The aim is to locate the biaxial strain in the (100) plane for which the volume per atom of SnO2 (rutile) comes to 12.081 Å³ within 0.020 Å³, using r2SCAN+SOC in the unnamed code. Keep in mind that the available settings are limited to -3.6, -2.4, -1.2 and 0 %.

A first calculation at -2.4 % comes out at 11.865 Å³. Because stretching a crystal usually gives it more volume, a result that is too low points toward 0 %. Running that setting gives 12.084 Å³.

That is within the tolerance of the target, so the search stops here. Interpolated from the runs, exactly 12.081 Å³ corresponds to around -0.03 %.